Using the unnamed code with r2SCAN, a series of runs for Ga2In2Sb3As (Cm) was made to locate the share of As replaced by P that gives a mean nearest-neighbour distance of 2.563 Å to within 0.002 Å. Only the settings 0, 33.3, 66.7 and 100 % were accessible in the calculations.

The first run, at 0 %, gives 2.609 Å.

At the outermost setting the value already exceeded the target, which leaves settings on one side only. Of these, 66.7 % is run next, with a result of 2.574 Å.

A straight line through the last two runs reaches the target at about 88 %. The nearest available setting is 100 %, which gives 2.562 Å.

With this value inside the tolerance, the search is complete.